## Screening titanium-doped crystals for a specified maximum gap near the Fermi level

Which of 8 titanium-doped crystals has a maximum gap near the Fermi level of 3.006 eV, within 0.100 eV? We calculate the maximum gap near the Fermi level with PBE in Quantum ESPRESSO, one candidate at a time. Earlier calculations give the change in volume per atom of each candidate, as the following table lists.

```
candidate	crystal structure	defect	change in volume (%)
TaInSi2O8	I-4m2	Ti-doped, cell of 48 atoms	-0.97
VAl3O6	R3	Ti-doped, cell of 40 atoms	0.37
HfO2	P4_2/nmc	Ti-doped, cell of 24 atoms	-2.08
Zr3HfO8	P-42m	Ti-doped, cell of 24 atoms	-2.41
ZrHfO4	Cmmm	Ti-doped, cell of 24 atoms	-2.10
InHF2	P4/mmm	Ti-doped, cell of 32 atoms	1.60
CrCuGe2O6	R3	Ti-doped, cell of 40 atoms	1.17
Sc2GaInN4	I4/mmm	Ti-doped, cell of 32 atoms	1.03
```

The choice of the next candidate follows a trend seen in earlier results for titanium-doped crystals: a larger change in volume per atom mostly comes with a smaller maximum gap near the Fermi level. We begin with Ti-doped Zr3HfO8, which gives 3.478 eV. Since the result exceeds the target, the next candidate has a larger change in volume per atom. We take Ti-doped HfO2 (−2.08 %) and find 3.516 eV. Against the rule of thumb, the result for Ti-doped HfO2 moves away from the target. The change in volume per atom is thus only part of the picture, and we go on. We are above the target and move to Ti-doped VAl3O6, whose change in volume per atom of 0.37 % is larger. This gives 3.020 eV. The crystal therefore satisfies the condition, and the search stops here.